Biaxial strain in the (0001) plane as a means of setting the band gap of BN (P6_3/mmc)

Calculations with LDA in Elk are used to locate the biaxial strain in the (0001) plane at which the band gap of BN (P6_3/mmc) reaches 4.046 eV to within 0.009 eV. The calculations start from structures that had been relaxed with r2SCAN+rVV10. Runs are limited to -3, -2, -1 and 0 %, and no intermediate settings are available.

At 0 %, the starting point, the result is 3.984 eV. A value that is too low at the outermost setting leaves only one direction for the search. The next run therefore used −1 %, and the value obtained was 4.029 eV. The last step went the right way but not far enough, so the next run is at −2 %, further on. It gives 4.074 eV. None of the available settings gives a result within the tolerance of the target value. The target, 4.046 eV, lies between the results for −2 % and −1 %, which are adjacent settings. The closest result is 4.029 eV, for −1 %, and a straight line between the two results meets the target at about −1.4 %.